# Steering the density of FeS2 (Pnnm) with the biaxial strain in the (001) plane

Which biaxial strain in the (001) plane puts the density of FeS2 (Pnnm) at 5.01 g/cm³, allowing 0.02 g/cm³ either way? Runs with PBE in VASP 6.6.1 provide the answer. The calculations could be run only at -1.5, 0, +1.5 and +3 %.

At 0 %, the first calculation yields 4.90 g/cm³. The value stands too low at this point. Because stretching a crystal usually lowers its density, the right move is clear. The search goes to -1.5 %. There it finds 5.01 g/cm³. The value falls within the tolerance. With two runs, the search is complete.